To locate the biaxial strain in the (0001) plane giving a density of 8.217 g/cm³ (within 0.010 g/cm³) for IrMo3O8 (R-3), a series of PBE calculations was run in the unnamed code. The grid of settings comprised -2.4, -1.6, -0.8 and 0 % only.

The initial setting was 0 %, giving 8.136 g/cm³.
The value obtained so far was too low. Since stretching a crystal usually lowers its density, the next run used -0.8 %, which gave 8.219 g/cm³.
This was within the tolerance, and the search ended.
Between the runs, interpolation gave about -0.781 % as the setting for exactly 8.217 g/cm³.